The search concerns Co3Ge2 (P-6m2): which strain along [0001] under uniaxial stress gives a density of 8.513 g/cm³, within 0.007 g/cm³? It is carried out with PBEsol in GPAW. Calculations are possible at -1.5, -0.75, 0, +0.75 and +1.5 % and at no other setting.

The first run is made at -1.5 %. Result: 8.601 g/cm³. So far the result is too high. It is known that stretching a crystal usually lowers its density. The next setting was therefore -0.75 %, which gave 8.564 g/cm³. The last two runs, joined by a straight line, point to about +0.28 %. At 0 %, the nearest available, 8.527 g/cm³ is obtained. Not far enough yet. Continuing in the same direction, the run at +1.5 % gives 8.456 g/cm³. The results at 0 % and +1.5 % bracket the target. At +0.75 %, in between, 8.491 g/cm³ is obtained. The search ends without a match. Between 0 % and +0.75 %, which are adjacent settings, the target of 8.513 g/cm³ is crossed, but neither result is within the tolerance. Closest: 0 %, giving 8.527 g/cm³. By linear interpolation, the target would be reached at about +0.29 %.